### Search over biaxial strain in the (10-10) plane for a chosen density of BaGe3SnO9 (P-6c2)

The question is at which biaxial strain in the (10-10) plane the density of BaGe3SnO9 (P-6c2) reaches 4.676 g/cm³, within 0.008 g/cm³. This is answered by calculations with PBEsol in VASP 6.6.1. Calculations can be carried out at 0, +1.2, +2.4 and +3.6 % only.

Starting at +3.6 %, the result is 4.614 g/cm³. The value so far is too low. Since stretching a crystal usually lowers its density, the next run uses +2.4 %, which gives 4.671 g/cm³. The target of 4.676 g/cm³ is thus met within tolerance, and the search stops here.